### Finding a wanted formation energy among crystals of space group Imm2

Using SevenNet-l3i5 in SevenNet 0.13.0, the formation energy is calculated for candidates from a set of 9 crystals of space group Imm2, one after another, until one reaches −0.9728 eV/atom within 0.0300 eV/atom. The table below lists the volume per atom of each candidate, taken from earlier calculations.

```
candidate     volume per atom (Å³)
CdHg4S5                     26.956
YSc2In2N5                   12.851
Ta4Si7Ge                    14.700
BaCaZr2O6                   14.456
Al2In3Sb3As2                31.183
Zn4HgTeSe4                  26.149
CdHg4Te5                    36.843
CdHg4Se5                    30.723
Ga3As2P                     22.648
```

Among crystals of space group Imm2, a larger volume per atom has mostly gone with a higher formation energy in earlier results, and the search makes use of this.

1. The calculation for Zn4HgTeSe4, the first candidate, gives −0.5527 eV/atom.
2. This is too high, so the next candidate should have a smaller volume per atom: Ga3As2P, with 22.648 Å³. It gives −0.3754 eV/atom.
3. The calculation for Ga3As2P does not follow the expected trend and takes the result further from the target. This indicates that more than the volume per atom is involved, and the search carries on. Since the result is above the target, a crystal with a smaller volume per atom is chosen next. This is Ta4Si7Ge, whose volume per atom is 14.700 Å³, and its result is −0.3550 eV/atom.
4. The result for Ta4Si7Ge moved away from the target, against the rule of thumb, so the volume per atom is not the only factor that matters. The search continues. Since the result is above the target, a crystal with a smaller volume per atom is chosen next. This is YSc2In2N5, whose volume per atom is 12.851 Å³, and its result is −0.9759 eV/atom.

This is close enough to the target of −0.9728 eV/atom, and the search among the crystals ends here.